# Finding the biaxial strain in the (001) plane that gives VC (rock salt) a target in-plane stress

Target: an in-plane stress of -12.730 GPa for VC (rock salt), within 1.000 GPa. The biaxial strain in the (001) plane is varied in r2SCAN runs with VASP 6.6.1. The only available settings are -1.6, -0.8, +0.8 and +1.6 %.

At +0.8 %, the first run gives 5.693 GPa. Because more stretching needs more tensile stress, a value that is too high points to -0.8 % as the next setting. It gives -6.206 GPa. From the last two runs, a straight line points to about -1.68 %. Running at the nearest setting, -1.6 %, gives -12.984 GPa. This meets the target of -12.730 GPa within tolerance, and no further runs are needed.